A search of crystals of four elements for a given formation energy

This experiment searches 12 crystals of four elements for a formation energy of -1.60 eV/atom, allowing 0.08 eV/atom either way. Each candidate is calculated separately with r2SCAN, using VASP. For each candidate, the table lists the mean nearest-neighbour distance obtained in earlier calculations.

```
candidate           mean nearest-neighbour distance (Å)
HfTi3AlN3 (P-6m2)                                2.2148
CuSbTeSe (R3m)                                   2.6802
MgZnCd2O4 (Cmc2_1)                               2.0251
HfTa2SiC4 (P3m1)                                 2.0054
ZrTaNb4N6 (Cm)                                   2.2269
AlGa2In2P5 (R3m)                                 2.4077
HfNiRuSi2 (Cccm)                                 2.4000
Mg2GeSnO6 (Cc)                                   1.8682
Lu2NbAlO7 (Cm)                                   1.8780
Al3Mo3Si2Ge (C2)                                 2.5796
Zn5HgSe2S4 (P3m1)                                2.3669
Mg3Zn3SeO5 (R32)                                 2.0039
```

In earlier results for crystals of four elements, those with a larger mean nearest-neighbour distance mostly also had a higher formation energy. This trend is used to decide which candidate to try next.

The first candidate is ZrTaNb4N6, with a formation energy of -1.39 eV/atom. The result lies above the target, which points to a smaller mean nearest-neighbour distance. The next candidate is HfTi3AlN3, with 2.2148 Å, and it gives -1.65 eV/atom. This crystal is the one that was looked for, so the search ends here.